# Crystals of space group P6/mmm that contain chlorine with a specified volume per atom

Target: volume per atom = 20.41 Å³ ± 0.30 Å³. Candidates: 8 crystals of space group P6/mmm that contain chlorine. Method: PBE in the unnamed code, one candidate per run.

Values of mean atomic mass, already known for all candidates, are as follows.

| candidate | mean atomic mass (u) |
|---|---|
| Si4Cl | 30 |
| Al4Cl | 29 |
| AlCl2F | 29 |
| ZrCl5 | 45 |
| Ag3Cl2 | 79 |
| Si3Cl2 | 31 |
| Al5Cl2 | 29 |
| TlCl5 | 64 |

Among crystals of space group P6/mmm that contain chlorine, a higher mean atomic mass has in earlier results mostly gone with a larger volume per atom. The choice of candidates follows this rule.

The first candidate is ZrCl5, with a volume per atom of 21.69 Å³. The result exceeds the target. The next candidate has a lower mean atomic mass: Si3Cl2 (31 u), giving 29.07 Å³. The result for Si3Cl2 moved away from the target, contrary to the rule of thumb, so the mean atomic mass does not determine the outcome alone. The search continues. Since the value lies above the target, AlCl2F is chosen for its lower mean atomic mass of 29 u. It yields 20.59 Å³. This is the crystal sought. The search is complete after three runs.